# Which pressure gives the target change in volume per atom in FeRu (Cmmm)

The question is what pressure brings the change in volume per atom of FeRu (Cmmm) to -1.877 %, give or take 0.200 %. It is settled by PBE calculations in VASP. Calculations are limited to 4, 8, 12 and 16 GPa.

First run at 16 GPa: the result is -6.397 %. Since the first run sat at the edge of the available settings and its value was too low, the remaining settings all lie on one side. Of these, 12 GPa is tried next and gives -5.036 %. Drawing a straight line through the last two results puts the target near 2.7 GPa. At 4 GPa, the nearest available, the value is -1.872 %. This is close enough, and the search ends.